### Finding the biaxial strain in the (111) plane that brings SrTiO3 (cubic perovskite) to a chosen band gap

At which biaxial strain in the (111) plane does the band gap of SrTiO3 (cubic perovskite) reach 2.274 eV, within 0.010 eV? Calculations with r2SCAN in GPAW 26.7.0 answer this. All calculations start from crystal structures that PBEsol has already relaxed. We can compute the crystal only at -0.75, 0, +0.75 and +1.5 %.

The search opens at +0.75 % with a result of 2.245 eV.

That is too low, and one run does not show which way to go, so we try 0 %. It gives 2.309 eV. The target of 2.274 eV lies between the results for 0 % and +0.75 %, two neighbouring settings, yet neither result falls within the tolerance. The closer one is +0.75 %, with 2.245 eV. A straight line between the two results reaches the target at about +0.41 %.